## Share of Si replaced by Nb as a control parameter for the gap between filled and empty levels of Si3N4 (P6_3/m)

Calculations at the PBEsol level with CP2K were used to find the share of Si replaced by Nb for which the gap between filled and empty levels of Si3N4 (P6_3/m) equals 0.052 eV to within 0.020 eV. Prior to these calculations, all structures were relaxed at the r2SCAN level. The available settings are restricted to 0, 4.17, 8.33 and 16.67 %.

The first calculation, performed at 16.67 %, yielded 0.000 eV.

The first run was performed at an end of the range of settings and fell short of the target. The remaining candidates therefore lay on one side only, and the calculation was repeated with 8.33 %, giving 0.051 eV. This is within the tolerance, and the search was therefore ended.